## Matching the effective hole mass to a target across crystals of space group P2

Task: among 11 crystals of space group P2, find one with an effective hole mass of 1.749 mₑ ± 0.060 mₑ. Each candidate is calculated separately with PBEsol in Quantum ESPRESSO 7.5. Earlier calculations give the following band gaps for the candidates.

```
candidate   band gap (eV)
Ti3GeO8             2.186
La2TaNbO8           3.494
Sc5AlIn2N8          1.299
ZnCd5SeS5           0.966
Si3GeO8             4.278
ZnPb5SeS5           0.657
CdHgW2O8            2.248
Ga8As5P3            0.914
Si2GeSnO8           2.867
MgHgW2O8            2.345
ZnCdW2O8            2.887
```

The band gap serves as a guide here, since earlier results for crystals of space group P2 show that a larger band gap mostly comes with a larger effective hole mass.

MgHgW2O8 comes first and gives 1.978 mₑ.

Too high, so next comes a crystal with a smaller band gap: Ti3GeO8, at 2.186 eV. It gives 1.728 mₑ.

That is the crystal sought. Search complete after two runs.